Goal: a minimum direct gap of 6.260 eV ± 0.020 eV for SiGeO4 (P321), by varying the pressure. Calculations: HSE06@PBE, GPAW 26.7.0. All structures had been relaxed with r2SCAN first. The available settings are 0, 3, 6 and 9 GPa, and no others.

A first run at 3 GPa yields 6.119 eV.

Too low, and one run shows no direction, so a second run follows at 9 GPa: 6.360 eV.

A straight line through the last two runs reaches the target near 6.5 GPa. The nearest available setting, 6 GPa, gives 6.264 eV.

The target of 6.260 eV is met within the tolerance, and the search stops here.